**How to pick, from crystals of space group Pmmm, a crystal with a given bulk modulus**

This search asks which of 8 crystals of space group Pmmm reaches a bulk modulus of 132 GPa, with a tolerance of 6 GPa. The calculations use PBE in GPAW 26.7.0 and treat the candidates one by one. We can draw on earlier calculations here, since they give the mean nearest-neighbour distance of every candidate. The table that follows summarizes them.

```
candidate	mean nearest-neighbour distance (Å)
Ti2AlGa	2.81
CsCdIF2	2.66
ZrAlB4	1.99
ZrTaGe2	2.71
ZrTaSi2	2.67
CsSnI2Cl	3.23
Sc2PBr2Cl	2.62
Ta2SiGe	2.63
```

Earlier results for crystals of space group Pmmm show that those with a larger mean nearest-neighbour distance mostly have a lower bulk modulus, and we can use this to guide our choice.

We begin with CsSnI2Cl, whose bulk modulus comes out as 16 GPa. To bring the value up toward the target, we pick a crystal with a smaller mean nearest-neighbour distance, namely ZrTaSi2 with 2.67 Å. It yields 144 GPa. A linear estimate from the last two results gives a mean nearest-neighbour distance of about 2.72 Å. The closest remaining candidate is ZrTaGe2, at 2.71 Å. The result is 134 GPa. This crystal therefore meets the target of 132 GPa within the tolerance, and the search stops after three runs.